For Ga4Te3S3 (Immm), I need the pressure that brings the volume per atom to 20.88 Å³, within 0.06 Å³. The runs use LDA in SIESTA. My choice is limited to 0, 1, 2 and 4 GPa.

First run, at 0 GPa: 21.50 Å³. I need to correct a value that is too high. Given that pressure lowers the volume per atom, the setting to try is 2 GPa. It yields 20.91 Å³. That is within the tolerance, so I stop here.